**Setting the pressure to match a wanted density for Fe7Co4Ni3 (P4/mmm)**

We want to find the pressure at which Fe7Co4Ni3 (P4/mmm) has a density of 8.6 g/cm³, give or take 0.1 g/cm³. The runs use PET-OMat-S in UPET 0.3.1. You can choose from 0, 4, 8 and 16 GPa. Other settings cannot be run.

Running at 0 GPa first, we obtain 8.3 g/cm³.

Running 8 GPa next gives 8.9 g/cm³. This setting was chosen because the value was too low and pressure raises the density.

The last two results, joined by a straight line, point to about 4.0 GPa. Running at the nearest available setting, 4 GPa, gives 8.7 g/cm³.

This meets the target within the tolerance. The search took three runs in total.